Screening crystals of space group F-43m for a target density

Goal: one of 11 crystals of space group F-43m with a density of 7.907 g/cm³, within 0.200 g/cm³. Candidates are calculated singly with PET-MAD-S 1.6 in UPET.

The table below lists the mean atomic mass of each candidate, which is already known.

```
candidate	mean atomic mass (u)
CaSO4	23
KNaGeF6	28
In5AgS8	67
NaTlGeF6	46
TlAgGeF6	55
CaLiSn2	71
AlAg2Pd	87
AlInAs2	73
K2InBO4	33
Ag2Te	114
Li2InAg	59
```

I choose the next candidate using a trend seen earlier for crystals of space group F-43m: where the mean atomic mass is higher, the density is mostly higher as well.

My first run is for In5AgS8, and the result is 4.847 g/cm³. The result is below the target. Next is Ag2Te, with a higher mean atomic mass of 114 u, which gives 7.904 g/cm³. The result lies within the tolerance, so this crystal is the one sought.